Ga3In3As5N (Pm): setting the transverse strain by way of the strain along [001] under uniaxial stress

The question here is at which strain along [001] under uniaxial stress the transverse strain of Ga3In3As5N (Pm) reaches 0.18 %, within 0.03 %, and we answer it with PET-OMat-S calculations in UPET 0.3.1. What we have to work with is a fixed set of settings, namely -1.6, -0.8, +0.8 and +1.6 %.

Our opening run at −1.6 % yields 0.33 %.

What we have so far is too high. Physics helps here: a crystal that is stretched in one direction usually shrinks across it. Following that, the next setting is +0.8 %, and it gives −0.16 %.

Drawing a straight line through the last two points puts the target near −0.87 %, so we go to −0.8 %, the closest available setting, and get 0.16 %.

That is close enough, and with three runs made the search is finished.